**Search for a target work function among films that contain silicon**

Among 13 films that contain silicon, I want the one whose work function comes to 4.393 eV within 0.040 eV. The work function is calculated with r2SCAN in the unnamed code, candidate by candidate. Table of mean nearest-neighbour distance for the candidates, taken from earlier calculations:

```
candidate         crystal structure    film  mean nearest-neighbour distance (Å)
Ta2NbSi2Ge4(001)               C222   6.7 Å                               2.6235
ThCoSi3(100)                   I4mm   6.2 Å                               2.3960
Ni2SiGe(010)                 Pmc2_1  11.5 Å                               2.2782
IrRuSi2(110)                 P4/mmm  14.8 Å                               2.4629
W2MoSi6(001)                   C2/m   8.9 Å                               2.5124
TaSi2(11-20)                 P6_222   4.0 Å                               2.5176
NiPdSiGe(010)                Pmc2_1  17.8 Å                               2.3539
BaSi2(10-11)                 P6/mmm  17.3 Å                               2.7045
W2SiC(11-20)                  P-6m2   7.4 Å                               2.1999
Si2GeC(11-20)                  P3m1   5.1 Å                               1.9785
FeSi(110)                 CsCl type   5.8 Å                               2.3450
HfCoNiSi2(010)                 C2/m   5.5 Å                               2.3053
VMo4Si2Ge(101)               I4/mcm  10.8 Å                               2.5264
```

In earlier results for films that contain silicon, mean nearest-neighbour distances and work functions mostly move in opposite directions, a larger mean nearest-neighbour distance with a smaller work function. That guides which candidate I try. First candidate: W2MoSi6(001). Its work function comes out as 4.035 eV. The result is too low. Next is NiPdSiGe(010), with a mean nearest-neighbour distance of 2.3539 Å, which is smaller. It gives 4.247 eV. Taking the last two results as a straight line, the target lies at a mean nearest-neighbour distance near 2.2447 Å, so I calculate Ni2SiGe(010) (2.2782 Å) next: 4.399 eV. It matches 4.393 eV within the tolerance, so this is the crystal I wanted.